# Determination of the pressure at which SrMgHfTiO6 (F-43m) attains a prescribed lattice parameter a

The question addressed here is which pressure yields a lattice parameter a of 7.94 Å for SrMgHfTiO6 (F-43m), within 0.01 Å. It is answered by SevenNet-0 calculations in SevenNet. The settings accessible to the calculations are restricted to 0, 2, 4 and 8 GPa.

At 0 GPa, a value of 8.00 Å is obtained. It is known that pressure usually shortens the lattice parameters. With the value so far too high, 4 GPa was therefore calculated next, giving 7.94 Å. The result therefore agrees with the target of 7.94 Å within the tolerance, so no further runs were made. In total, two runs were required.